To find which of 15 crystals that contain sulfur has a density of 7.13 g/cm³ within 0.10 g/cm³, candidates are calculated one at a time with PBE+D3(BJ) in GPAW 26.7.0.

The candidates and their known mean atomic mass are as follows:

```
candidate           mean atomic mass (u)
Sc2Sb2Te3S3 (C2/m)                    81
TaReTeS3 (P3m1)                       98
V2W2TeS7 (P3m1)                       68
WSnSe2S2 (P3m1)                       87
TiWTe2S2 (P-6m2)                      92
TiPtSe2S2 (P3m1)                      78
VW3S8 (P-6m2)                         72
Hf2TeSe2S (Cm)                       112
TaSnSe2S2 (Pm)                        87
PtS2 (P6_3/mmc)                       86
NbVW2S8 (P3m1)                        64
Bi2TeSeS (Pm)                        131
ZrWSe3S (P3m1)                        91
Sn4Se5S3 (Pm)                         80
TaWS4 (P-6m2)                         82
```

The choice is guided by a trend seen in earlier results for crystals that contain sulfur: those with a higher mean atomic mass mostly show a higher density.

The first candidate is WSnSe2S2, with a density of 7.01 g/cm³.

That is too low, so a crystal with a higher mean atomic mass comes next: ZrWSe3S, whose mean atomic mass is 91 u. It gives 7.09 g/cm³.

That matches the target of 7.13 g/cm³, and the search stops with this crystal.